Locating the strain along [001] under uniaxial stress that gives GeO2 (P4_2/mnm) a chosen maximum zone-centre phonon frequency without LO shift

The aim is to find the strain along [001] under uniaxial stress at which the maximum zone-centre phonon frequency without LO shift of GeO2 (P4_2/mnm) reaches 974.70 cm⁻¹, to within 0.40 cm⁻¹. Calculations with rigid-ion Morse in LAMMPS 22 Jul 2025 are used for this. The available settings are limited to -1, 0, +1 and +2 %.

Starting at -1 % gives 977.73 cm⁻¹. The search began at one end of the range, where the value came out too high. Moving to the only side left, +1 % gives 971.59 cm⁻¹. The straight line through the two most recent runs meets the target at about 0.0 %. At 0 %, the nearest setting, the result is 974.56 cm⁻¹. That is close enough to 974.70 cm⁻¹, and the search finishes here.